Search among films that contain bismuth for a target band gap

A crystal with a band gap of 2.726 eV, to within 0.060 eV, is to be found among 10 films that contain bismuth. Each candidate is calculated in turn with r2SCAN in the unnamed plane-wave code.

Values of the mean nearest-neighbour distance from earlier calculations are given below for all candidates.

| candidate | crystal structure | film | mean nearest-neighbour distance (Å) |
|---|---|---|---|
| NaBiO3(11-20) | R-3 | 5.6 Å | 2.083 |
| Y2BiO2(100) | I4/mmm | 3.9 Å | 2.360 |
| Li2NbBiO6(11-20) | R-3 | 10.5 Å | 1.942 |
| AgSnBi(11-20) | R-3m | 4.5 Å | 2.831 |
| La2BiTe(101) | I4_1/amd | 11.6 Å | 3.176 |
| AlGaBi2(11-20) | P3m1 | 11.2 Å | 2.733 |
| GaBi(110) | zinc blende | 6.7 Å | 2.746 |
| GaBiTeO6(11-20) | P312 | 5.2 Å | 1.891 |
| SrAgBiSe3(010) | P2_1/m | 8.4 Å | 2.726 |
| In2Bi2S3O(100) | – | 12 Å, O at the surface | 2.435 |

Among films that contain bismuth, a larger mean nearest-neighbour distance has mostly been found together with a smaller band gap in earlier results, and the selection was guided accordingly. First, Li2NbBiO6(11-20) is calculated, giving a band gap of 1.429 eV. With the result too low, GaBiTeO6(11-20) is taken next, as its mean nearest-neighbour distance of 1.891 Å is smaller. It gives 2.714 eV. The target of 2.726 eV is matched within the tolerance by this crystal, and the search was closed after two runs.